Screening of crystals with the antifluorite structure for a target density

Which of 10 crystals with the antifluorite structure has a density of 9.66 g/cm³, within 0.30 g/cm³? Candidates were calculated one at a time using PBE in VASP. The candidates and their known mean atomic mass were as follows.

```
candidate  mean atomic mass (u)
In2Pt                     141.6
Hg2O                      139.1
Ag2Pd                     107.4
Ru2Mo                      99.4
Mo2Ge                      88.2
Ni2Ir                     103.2
Zr2S                       71.5
Ta2Mo                     152.6
Ti2Al                      40.9
Ba2O                       96.9
```

Earlier results for crystals with the antifluorite structure showed that those with a higher mean atomic mass mostly had a higher density. This trend was used to choose the next candidate.

Mo2Ge was calculated first. Its density came out at 8.33 g/cm³. The value was below the target. Ni2Ir followed, with a higher mean atomic mass of 103.2 u, and yielded 11.49 g/cm³. Drawing a straight line through the last two points gave a mean atomic mass of about 94.5 u. Ba2O, with 96.9 u, was nearest among those left and yielded 5.82 g/cm³. Since the value fell short of the target, Ru2Mo was chosen for its higher mean atomic mass of 99.4 u. The result was 9.73 g/cm³. This crystal fulfilled the target, 9.66 g/cm³, and the search ended after four runs.